**The density of states near the Fermi level across crystals of space group P4/mmm: finding a match to a target**

Which of 8 crystals of space group P4/mmm has a density of states near the Fermi level of 0.571 states/eV per atom, to within 0.010 states/eV per atom? We calculate the density of states near the Fermi level with r2SCAN+rVV10 in VASP, one candidate at a time. The geometries used here come from an earlier relaxation with LDA. We already have the mean atomic mass for all candidates. These values are listed here.

```
candidate,mean atomic mass (u)
ScTa2Fe,116
La2TiRuO6,52
Mg4P2Se,34
LiInO,46
Mg4Sb2Se,60
Ta2MnFe,118
HfTiN2,64
MnNiAg2,82
```

Among crystals of space group P4/mmm, a higher mean atomic mass has mostly gone together with a higher density of states near the Fermi level in earlier results, and we use this to choose.

1. The search begins with LiInO, which gives 0.117 states/eV per atom.
2. To bring the value up, we pick Ta2MnFe, whose mean atomic mass of 118 u is higher. This yields 0.572 states/eV per atom.

That matches 0.571 states/eV per atom within the tolerance, so this crystal is the one sought, found after two runs.